The aim was to find the biaxial strain in its plane at which ScSbTe2Se (single layer) attained a minimum direct gap of 1.50 eV within 0.01 eV. Calculations were performed with HSE06 in VASP 6.6.1. The calculations were carried out on structures relaxed with r2SCAN. Only the settings 0, +1, +2 and +4 % were available for the calculations.

The search began at +2 %, which gave 1.56 eV. The first value was too high. To find the direction of change, a run at 0 % was added, yielding 1.60 eV.

A linear estimate from the last two runs placed the target near +5.0 %. The run at +4 %, the closest available setting, yielded 1.50 eV. This met the target of 1.50 eV within the tolerance, completing the search after three runs.